Among 9 crystals of four elements, one with a density of 5.60 g/cm³ (within 0.20 g/cm³) is sought. Candidates are calculated one after the other with r2SCAN in VASP 6.6.1.

The known values of mean atomic mass for all candidates are given in the following table.

```
candidate    structure  mean atomic mass (u)
BeCdSeS           P3m1                 58.11
Ag2SiPbO4        P-6m2                 64.38
Ni2Pd4Ge2Sn         Pm                 89.67
MgZnCd2O4           P1                 47.31
Mg2Zn2Se3S          Pm                 56.04
ScTaInAs          Pmmn                103.91
K2BrClO6           R3m                 28.95
AlAgMo2O8         P2/c                 37.90
LaY2AlO6        Cmc2_1                 43.97
```

Since earlier results for crystals of four elements show that a higher density is mostly found together with a higher mean atomic mass, the candidates were chosen accordingly. ScTaInAs was calculated first and gives 8.23 g/cm³. This is too high, so a crystal with a lower mean atomic mass is taken next: Ag2SiPbO4, with a mean atomic mass of 64.38 u. It gives 6.91 g/cm³. As the result is above the target, MgZnCd2O4 was chosen next for its lower mean atomic mass (47.31 u). This gives 5.64 g/cm³. With the target of 5.60 g/cm³ matched within tolerance, the search ends at this crystal after three runs.